Our question is which of 10 crystals of space group I4/m has a formation energy equal to -1.7927 eV/atom, within a tolerance of 0.1000 eV/atom. We answer it by calculating one candidate at a time, with r2SCAN in VASP.

To guide the search we use the mean atomic mass, which is known for each candidate and shown in the following table.

| candidate | mean atomic mass (u) |
|---|---|
| Nb5S4 | 65.86 |
| CsNa2ScF6 | 33.78 |
| Nb5Se4 | 86.71 |
| La2ScAlO6 | 44.58 |
| Ta8Ni3Pt | 151.56 |
| V4CrN5 | 32.58 |
| Cd4HgO5 | 73.02 |
| Nb5Te4 | 108.33 |
| HfTi4N4 | 47.33 |
| Sr2TiNbO6 | 41.20 |

Within crystals of space group I4/m, earlier results show that the formation energy is mostly higher when the mean atomic mass is higher. This observation guides the choice that follows.

A first calculation is made for La2ScAlO6. The result is -3.7586 eV/atom. Since the value is too low, the next candidate should have a higher mean atomic mass. We take Nb5Te4 (108.33 u) and find -0.4461 eV/atom. Assuming a straight line through the two most recent points, the target should correspond to a mean atomic mass of about 82.41 u. We therefore calculate Nb5Se4, whose mean atomic mass of 86.71 u is closest, and obtain -0.8006 eV/atom. We are above the target, so we look for a lower mean atomic mass. The choice falls on Nb5S4, with 65.86 u, which gives -1.0319 eV/atom. Because this is too high, the next run is for HfTi4N4, a crystal with a lower mean atomic mass (47.33 u). It yields -1.8075 eV/atom. Since the value lies within the tolerance, this is the crystal we set out to find. In total the search required five runs.